Finding the biaxial strain in the (001) plane that gives MnNi3 (Cu3Au type) the wanted density

We want to find the biaxial strain in the (001) plane at which MnNi3 (Cu3Au type) has a density of 8.646 g/cm³, give or take 0.008 g/cm³. To find it, we run SevenNet-l3i5 in SevenNet. Runs exist for -2.25, -1.5, -0.75 and 0 %. Those are the only settings we can pick from.

We start at 0 % and get 8.495 g/cm³. The value so far is too low. We know that stretching a crystal usually lowers its density, so the next setting should lie on the side that corrects this. That points to −1.5 %, which gives 8.594 g/cm³.

A linear estimate from the last two points puts the target near −2.29 %. So we go to −2.25 %, the closest available setting, and get 8.651 g/cm³. This is close enough to the target of 8.646 g/cm³, and we can stop.